Among 11 crystals that contain lutetium, one with a band gap of 3.0 eV ± 0.1 eV is to be found. optB88-vdW calculations in SIESTA are made for one candidate at a time. All structures had been relaxed beforehand, with PBE. The mean atomic mass is already known for each candidate and is listed below.

```
candidate      structure  mean atomic mass (u)
LuYO3              P-3m1                    62
LuAuPF               R3m                   105
Lu2In3N5            Immm                    76
LaLuO3             P-3m1                    72
LuAlO3             P-3m1                    50
Lu2PN             P4/mmm                    99
LuCuPF               R3m                    72
Lu2Al3Fe            R-3m                    81
La2LuAlO6         P4/mmm                    58
LaLuSc2Al4O12       C2/m                    35
LuScO3             P-3m1                    54
```

For crystals that contain lutetium, earlier results indicate that the band gap is mostly smaller when the mean atomic mass is higher. This trend was applied when selecting candidates.

For Lu2In3N5, the first candidate, a band gap of 0.2 eV is calculated. Since the value is too low, a lower mean atomic mass is looked for. LaLuSc2Al4O12 (35 u) is chosen and gives 3.7 eV. Following a straight line through the last two results, a mean atomic mass of about 43 u should fit. LuAlO3, with 50 u, is the nearest remaining and gives 3.1 eV. Since the result lies within the tolerance of the target, the search among the crystals is ended here, after three runs.